# Searching crystals that contain cadmium for a wanted effective hole mass

Here we have 12 crystals that contain cadmium, and we want the one whose effective hole mass is 0.62 mₑ, give or take 0.02 mₑ. The effective hole mass of each candidate gets calculated with LDA in CP2K, one after the other.

Here is the minimum direct gap for every candidate, taken from earlier calculations:

```
candidate     structure  minimum direct gap (eV)
ZnCd4Se2S3         Imm2                    0.584
Cd5HgS6            P3m1                    0.477
Zn4CdTe5          I-4m2                    1.212
Mg2ZnCdSeS3          Cm                    1.821
MgAlGa3CdSe8        R3m                    0.555
MgCd2HgSe4        I-42m                    0.474
CdCO3              R-3c                    3.744
MgCd4Te5            R3m                    0.880
Al2CdS4          spinel                    2.462
Mg2ZnCdS4         I-42m                    2.115
CdSiAs2           I-42d                    0.652
Al2CdTe4            I-4                    1.835
```

Here is what guides the choice: among crystals that contain cadmium, a larger minimum direct gap mostly goes with a larger effective hole mass, going by earlier results.

1. The first candidate is MgCd4Te5, and it gives 0.18 mₑ.
2. The result lies below the target. The next candidate therefore has a larger minimum direct gap, namely Mg2ZnCdS4 at 2.115 eV, and gives 0.44 mₑ.
3. This undershoots. The search turns to Al2CdS4, whose minimum direct gap is larger at 2.462 eV. The result is 0.62 mₑ.

Here we have it: this crystal is the one we wanted.